# Search over biaxial strain in the (0001) plane for a target band gap of WMoSe4 (P-6m2)

Using PBE+D3(BJ) in VASP, I searched for the biaxial strain in the (0001) plane at which WMoSe4 (P-6m2) has a band gap of 0.720 eV, within 0.010 eV. The answer has to come from runs at -1.2, 0, +1.2 and +2.4 %, as I cannot run at any other setting.

A first calculation at 0 % gives 0.779 eV.

Since the result is too high and one run cannot show the direction, I ran a second calculation at +1.2 %. The result is 0.758 eV.

The linear estimate from the last two runs is about +3.4 %. I used +2.4 %, the nearest setting available, and it gives 0.696 eV.

I stopped without a setting that matches. The target, 0.720 eV, falls between the results at +1.2 % and +2.4 %, which are adjacent, and neither is close enough. The nearest result belongs to +2.4 % and is 0.696 eV. Joining the two results by a straight line, I estimate that 0.720 eV would be reached at about +1.9 %.